**Screening crystals that contain gallium for a target effective hole mass**

This memo tracks a search over 12 crystals that contain gallium. Target effective hole mass: 0.89 mₑ, within 0.01 mₑ. Runs use LDA in CP2K, one crystal at a time. Before these calculations, the structures were relaxed with r2SCAN+D3(BJ). Earlier runs already give the band gap for all candidates. See the table.

| candidate | structure | band gap (eV) |
|---|---|---|
| GaB5N6 | P-62m | 3.7 |
| Ga3InSe4 | P3m1 | 0.4 |
| Ga2InTeSe2 | Cm | 0.3 |
| GaTe | C2/m | 0.9 |
| GaB4As2N3 | Cm | 0.6 |
| Ga3InS4 | P3m1 | 1.1 |
| GaIn3Te2S2 | P3m1 | 0.3 |
| Ga4Se3S | P3m1 | 0.8 |
| Ga5InSe6 | Cm | 0.5 |
| Ga4Se3S | Cm | 0.9 |
| GaSe | P6_3mc | 0.7 |
| GaIn3Se2S2 | P3m1 | 0.5 |

Guide for the choice: among crystals that contain gallium, a larger band gap has mostly come with a larger effective hole mass in earlier results. We start with GaB4As2N3. Result: 0.49 mₑ. Too low, so we look for a larger band gap. Ga3InS4 has 1.1 eV. It gives 0.35 mₑ. Ga3InS4 breaks the rule of thumb. Its result is further from the target, so the band gap alone is not enough. The search continues. Since the result is too low, the next candidate has a larger band gap. I chose GaB5N6 (3.7 eV), which gives 0.89 mₑ. That matches the target of 0.89 mₑ. This is the crystal sought.